# Finding the pressure that gives InAg7O4 (C2/m) the wanted volume per atom

Problem: at which pressure does the volume per atom of InAg7O4 (C2/m) reach 17.7 Å³, to within 0.2 Å³? We answer this with PBE calculations in VASP. Keep in mind that calculations are available only at 0, 5, 10 and 20 GPa, so the answer has to be one of these settings.

We start at 0 GPa and obtain 19.3 Å³. So far the result is too high. Recall that pressure lowers the volume per atom. Following that, we try 10 GPa next and obtain 16.2 Å³. A linear estimate from the last two points puts the target near 5.2 GPa. We take the closest setting, 5 GPa, and obtain 17.6 Å³. That is within the tolerance, which ends the search after three runs.

The following table gathers every run from the steps above, in the order they were made.

```
pressure (GPa)  volume per atom (Å³)
0                               19.3
10                              16.2
5                               17.6
```